Searching over the share of Al replaced by In for a target transverse speed of sound in AlN (zinc blende)

The task is to find the share of Al replaced by In at which AlN (zinc blende) has a transverse speed of sound of 4.62 km/s, allowing a deviation of 0.20 km/s. To do so, we perform calculations with PBEsol in the unnamed code. In the present case, a calculation can be run at 0, 25, 50, 75 and 100 % only.

Our starting point is 50 %, which gives 3.77 km/s. This is too low. Since a single run does not tell us in which direction to go, we make a second run at 0 %, which gives 6.05 km/s.

The last two runs define a straight line, which crosses the target at approximately 31 %. At the nearest available setting, 25 %, we obtain 4.61 km/s. Since this value is close enough to the target of 4.62 km/s, the search is complete. It took three runs.

The following table summarizes the runs discussed so far, arranged in the sequence in which they were performed.

| share replaced (%) | transverse speed of sound (km/s) |
|---|---|
| 50 | 3.77 |
| 0 | 6.05 |
| 25 | 4.61 |